Finding the pressure that sets the density of RbNaO (P4/nmm)

The task is to find the pressure at which RbNaO (P4/nmm) has a density of 3.51 g/cm³, within 0.04 g/cm³. Each trial is a PBEsol calculation in ABINIT. We are restricted to the settings 0, 1.5, 3 and 6 GPa, since runs are possible at these and at no others.

The first run, at 0 GPa, gives 3.09 g/cm³. Our value is too low at this stage. Since pressure raises the density, the next setting to try is 1.5 GPa, and it gives 3.33 g/cm³.

Drawing a straight line through the two most recent results, we expect the target near 2.6 GPa. We therefore run at 3 GPa, the closest setting to hand, and obtain 3.51 g/cm³. The target is reached at 3 GPa, where the value is 3.51 g/cm³, after three runs.